### Search for a target minimum direct gap among crystals that contain magnesium

The question is which of 9 crystals that contain magnesium has a minimum direct gap of 4.57 eV, within 0.08 eV. The minimum direct gap is calculated for one candidate at a time with LDA in Elk. The geometries were not optimized with the present method. They had been relaxed with PBE+D3(BJ) in advance. Values of mean atomic mass, already available for each candidate, are as follows.

| candidate | structure | mean atomic mass (u) |
|---|---|---|
| MgCdCl4 | C2/m | 46 |
| MgCl2 | P-4m2 | 32 |
| MgCl2 | Pmma | 32 |
| Mg2PI | R3m | 52 |
| MgI2 | CdI2 type | 93 |
| MgI2 | R-3m | 93 |
| MgCl2 | CdI2 type | 32 |
| Mg2IBr3 | P3m1 | 69 |
| MgBr2 | R-3m | 61 |

The choice of the next candidate is guided by earlier results for crystals that contain magnesium, in which a higher mean atomic mass is mostly accompanied by a smaller minimum direct gap.

For MgCdCl4, the first candidate, the result is 3.77 eV. As the value is too low, a candidate with a lower mean atomic mass is selected, namely MgCl2 (P-4m2), with 32 u. Its result is 4.62 eV. With this result inside the tolerance, the search identifies this crystal as the one sought.